This search looks through 13 crystals that contain molybdenum for a quasiparticle mass enhancement of 1.057, within 0.004. I ran PBEsol+DMFT calculations in w2dynamics for one candidate after another. The geometries come from a prior relaxation with r2SCAN. DMFT describes the paramagnet at 600 K.

I start from the maximum instantaneous d-shell moment of the candidates, which earlier calculations have already determined. The values are listed below.

```
candidate,max. instantaneous moment of a d shell (μB)
AlMo3 (Pm-3n),1.8
ZrMoSi (Fmmm),1.8
Al5Mo (P6_322),1.7
Mo2Si (P-31m),1.8
W2MoSi6 (Fmmm),1.7
MoSi2 (Cmcm),1.7
TaMoN2 (Pmm2),1.7
HfMo2C3 (P-3m1),1.7
PtMo3 (Pm-3n),1.8
Mo2N (P-31m),1.8
ReMoB2 (I-4m2),1.7
TiAlWMo (P4mm),1.7
NbAl6Mo (P4/mmm),1.8
```

To choose among the candidates, I rely on earlier results for crystals that contain molybdenum, which show that those with a larger maximum instantaneous d-shell moment mostly have a larger quasiparticle mass enhancement. Starting candidate: NbAl6Mo, result 1.367. Since the value exceeds the target, I took Al5Mo, whose maximum instantaneous d-shell moment is smaller at 1.7 μB. The result was 1.058. With this result inside the tolerance, I have found the crystal, after two runs.